# Matching a target volume per atom of Hf5N5O2 (C2/m) through adjustment of the biaxial strain in the (001) plane

At which biaxial strain in the (001) plane does the volume per atom of Hf5N5O2 (C2/m) come to 11.923 Å³, within a tolerance of 0.020 Å³? Calculations with PET-OMat-S, carried out in UPET, are used to answer this. Runs were possible at -1.6, -0.8, 0, +0.8 and +1.6 % only, and the discussion below is confined to these settings.

A first run is made at 0 %, yielding 11.671 Å³. At +1.6 %, the calculation gives 11.923 Å³. This setting was selected because the preceding value was too low and because stretching a crystal usually gives it more volume. This lies within the tolerance, and the search therefore ends after two runs.